I search for the biaxial strain in the (001) plane that gives HfGeO4 (Pmn2_1) an in-plane stress of -0.820 GPa (tolerance 0.080 GPa), calculating with PET-MAD-S 1.6 in UPET. The settings available to me are -1.6, -0.8, +0.8 and +1.6 %, and no others.

The first setting I try is +1.6 %. Result: 1.504 GPa. The last result is too high, and more stretching needs more tensile stress. I therefore chose -0.8 % as the next setting. Result: -0.802 GPa. That is inside the tolerance, and I need no further runs.